The aim is the strain along [001] under uniaxial stress at which ZnAl4Pt (I422) has a volume per atom of 15.816 Å³, within 0.008 Å³. Runs with PET-OMAD-S in UPET are used to find it. The available settings are limited to -1.6, -0.8, 0, +0.8 and +1.6 %.

The run at -1.6 % comes first and gives 15.774 Å³. So far the value was too low. The next setting, 0 %, lies on the side indicated by the fact that stretching a crystal usually gives it more volume. Its result was 15.856 Å³. A linear estimate from the last two results puts the target near -0.78 %. The closest setting is -0.8 %, which gives 15.817 Å³. This lies within the tolerance of the target, so the search ends.